**Finding a crystal with a target band gap among crystals that contain magnesium**

This search targets a band gap of 1.72 eV (within 0.20 eV) among 10 crystals that contain magnesium. I calculate candidates one by one with LAK in VASP 6.6.1. Before these calculations, I relaxed the crystal structures with a different method, PBEsol.

I use the known mean atomic mass of the candidates, given below, to guide the search.

| candidate | mean atomic mass (u) |
|---|---|
| MgGaInO4 (R3m) | 38.98 |
| Mg2Cd6Te3Se4S (Cm) | 90.86 |
| MgO (rock salt) | 20.15 |
| LiMg2Co3O8 (R3m) | 25.74 |
| MgCoF4 (Cmmm) | 26.54 |
| Mg5Zn (P2/m) | 31.15 |
| Mg3ZnO4 (Cmmm) | 25.29 |
| SrMg4Si3 (P4/mmm) | 33.64 |
| Mg2SiO4 (Imma) | 20.10 |
| MgAlGaO4 (Imma) | 26.43 |

Since earlier results for crystals that contain magnesium mostly pair a higher mean atomic mass with a smaller band gap, I use the mean atomic mass to pick which candidate to try. I start with SrMg4Si3, whose band gap comes out as 0.00 eV. Since the value is too low, the next candidate should have a lower mean atomic mass. I take Mg2SiO4 (20.10 u), which yields 5.71 eV. A linear estimate from the last two points gives a mean atomic mass of about 29.56 u. I therefore calculate Mg5Zn, with 31.15 u the closest remaining, and get 0.00 eV. From a linear estimate based on the last two results, I expect the target near a mean atomic mass of 27.82 u. The nearest remaining candidate is MgCoF4, at 26.54 u, which yields 1.84 eV. I therefore take this crystal as the one I was looking for, since its result meets the target within the tolerance. In total I made four runs.